Finding the strain along [010] under uniaxial stress that gives SiGeN2O (Cm) a chosen mean nearest-neighbour distance

For SiGeN2O (Cm), we look for the strain along [010] under uniaxial stress at which the mean nearest-neighbour distance comes to 1.715 Å, within 0.001 Å. Each run is a calculation with PET-OMAD-S+D3(BJ) in UPET. Calculations are available only at the following settings: -1.5, 0, +1.5 and +3 %.

The first run, at 0 %, gives 1.708 Å.

The value so far is too low. Since stretching a crystal usually moves its atoms apart, the next setting should lie on the side this indicates, so we try +3 %. It gives 1.715 Å.

This is within the tolerance of the target, so the search ends here.